The aim is to find, among 12 bismuth-doped crystals, a crystal whose change in volume per atom is 3.1 % to within 0.1 %. Candidates were calculated one after another using PBE in VASP 6.6.1.

The distance to the site's neighbours of each candidate is known from earlier calculations and is listed in the table below.

| candidate | crystal structure | defect | mean distance to neighbours (Å) |
|---|---|---|---|
| Si2GeC | P3m1 | Bi-doped, cell of 36 atoms | 2.5727 |
| Hf2TiNbN4 | P2/m | Bi-doped, cell of 32 atoms | 2.3505 |
| MgTe | wurtzite | Bi-doped, −0.5% biaxial strain in the (0001) plane, cell of 36 atoms | 2.8922 |
| SiGe | R3m | Bi-doped, cell of 42 atoms | 2.7050 |
| ZrAs2 | Pnma | Bi-doped, cell of 24 atoms | 2.9963 |
| PbTe | rock salt | Bi-doped, cell of 32 atoms | 3.2219 |
| Te5Se | P2 | Bi-doped, cell of 24 atoms | 3.0121 |
| SnPb2O4 | P4_2/mbc | Bi-doped, cell of 28 atoms | 2.2681 |
| Si2Ge3Sn | I-4m2 | Bi-doped, cell of 30 atoms | 2.7541 |
| Mg2ZnCdO4 | R3m | Bi-doped, cell of 32 atoms | 2.4260 |
| SrLi2HfGe2 | P-62m | Bi-doped, cell of 36 atoms | 2.7965 |
| Nb3Pb | Pm-3n | Bi-doped, cell of 32 atoms | 3.0029 |

In earlier results for bismuth-doped crystals, crystals with a larger distance to the site's neighbours have mostly shown a smaller change in volume per atom. This observation is used to choose among the candidates.

The search begins with Bi-doped PbTe, which gives -0.2 %.

The value lies below the target. Bi-doped Mg2ZnCdO4, whose distance to the site's neighbours is smaller at 2.4260 Å, is therefore calculated next and gives 2.9 %.

The last two results define a straight line. It reaches the target at a distance to the site's neighbours of about 2.3747 Å. Among those left, Bi-doped Hf2TiNbN4 is closest, at 2.3505 Å, and gives 2.9 %.

To raise the result, a candidate with a smaller distance to the site's neighbours is needed. Bi-doped SnPb2O4, at 2.2681 Å, gives 3.1 %.

Since the value is within the tolerance, this crystal is identified as the one sought, and no further candidates need to be examined.